I looked for the pressure at which the density of KNbSe3 (R3m) reaches 4.59 g/cm³, within 0.02 g/cm³, by calculating it with r2SCAN in VASP. Only 0, 1.5, 3 and 4.5 GPa can be used as settings.

The first run, at 0 GPa, gives 4.43 g/cm³. The value so far is too low. Since pressure raises the density, I moved to 1.5 GPa, which gave 4.58 g/cm³. This is within the tolerance of the target, so I stopped the search here.